Goal: a minimum direct gap of 1.317 eV ± 0.007 eV for Ga2InBN4 (P3m1), by varying the pressure. Calculations: r2SCAN, VASP. The available settings are 0, 4, 8 and 12 GPa, and no others.

The run at 0 GPa comes out at 1.260 eV. With the extreme setting the value is too low, which leaves settings on one side only. 4 GPa comes next and gives 1.315 eV. This lies within the tolerance. Done after two runs.